For Ti4CN3 (R-3m), I look for the biaxial strain in the (0001) plane that brings the volume per atom to 9.44 Å³, with a tolerance of 0.04 Å³. Each run is a PBEsol calculation in VASP 6.6.1. The settings at which I am able to carry out runs are -3, -1.5, 0, +1.5 and +3 %.

At -3 % the calculation gives 9.06 Å³. My result is too low at this point. Since stretching a crystal usually gives it more volume, the next setting should be -1.5 %. It gives 9.26 Å³. Fitting a straight line through the two latest runs, I estimate -0.1 %. At 0 %, the closest setting available, the value is 9.45 Å³. With this I have reached 9.44 Å³ within the tolerance, after three runs in all.